Finding the biaxial strain in the (001) plane that gives ScNi2 (cubic Laves) a chosen strain normal to the plane

For ScNi2 (cubic Laves), we search for the biaxial strain in the (001) plane that brings the strain normal to the plane to 1.0 %, allowing a deviation of 0.1 %. All runs use PET-OMAD-S in UPET. Only the following settings are available for runs: -1, -0.5, +0.5 and +1 %.

The first run, at +1 %, gives −1.0 %. At this stage the value is too low. Physics helps with the next step: a crystal that is stretched in a plane usually gets thinner across it. We therefore choose +0.5 %, which gives −0.5 %. If the value changes linearly, the target lies at about −1.00 %. So we take −1 %, the nearest setting, and find 1.0 %. The value falls within the tolerance, so no further runs are needed. In all, the search took three runs.